Searching among point defects in crystals that contain silicon for a target substitution energy

The target is a substitution energy of 2.683 eV, within 0.300 eV, among 13 point defects in crystals that contain silicon. Calculations with r2SCAN+rVV10 in the unnamed code were done for one candidate at a time.

The change in volume per atom of each candidate is already known from earlier calculations and is listed in the table below.

| candidate | crystal structure | defect | change in volume (%) |
|---|---|---|---|
| TiSiC2 | R3m | Hf-doped, −1% biaxial strain in the (0001) plane, cell of 64 atoms | 0.387 |
| ZrNi2Si2 | I4/mmm | Fe-doped, cell of 25 atoms | −0.126 |
| SiTe2 | CdI2 type | Mn-doped, cell of 27 atoms | −0.007 |
| Si2Ge | P-3m1 | As-doped, −1.2% biaxial strain in the (0001) plane, cell of 54 atoms | 0.280 |
| Ta2Si | I4/mcm | Pb-doped, cell of 24 atoms | 1.554 |
| Si5Sn | P3m1 | As-doped, cell of 24 atoms | 0.392 |
| GaCuSiO4 | Cc | Mn-doped, cell of 42 atoms | 1.077 |
| ZrSiO4 | I4_1/amd | H-doped, cell of 36 atoms | 0.885 |
| ZnSiN2 | Pna2_1 | Sn-doped, cell of 32 atoms | 3.527 |
| Si9Sn | R3m | Al-doped, cell of 40 atoms | −1.065 |
| YScSi2O7 | C2 | Ga-doped, cell of 33 atoms | 2.038 |
| SiO2 | P4_2/mnm | Cr-doped, cell of 48 atoms | 1.261 |
| LuRu2Si2 | I4/mmm | Ni-doped, cell of 25 atoms | −0.593 |

For point defects in crystals that contain silicon, earlier results suggest that a larger change in volume per atom usually goes with a higher substitution energy. This trend helped to decide which candidate to try next.

I began with Mn-doped SiTe2, which gives −1.411 eV.

Since the result is too low, I moved to Ga-doped YScSi2O7, whose change in volume per atom is larger at 2.038 %, and this gives 5.931 eV.

A linear estimate based on the last two results suggests a change in volume per atom of about 1.133 %. Of the remaining crystals, Mn-doped GaCuSiO4 (1.077 %) lies nearest to this, and its result is −1.721 eV.

The last two results give a linear estimate of about 1.630 % for the change in volume per atom. Among those left, Pb-doped Ta2Si comes nearest at 1.554 %, and its result is 3.878 eV.

Based on a straight line through the last two results, the change in volume per atom needed is about 1.452 %. The closest remaining candidate is Cr-doped SiO2 (1.261 %), giving 2.792 eV.

This lies close enough to the target of 2.683 eV, so the search ended with this crystal after five runs.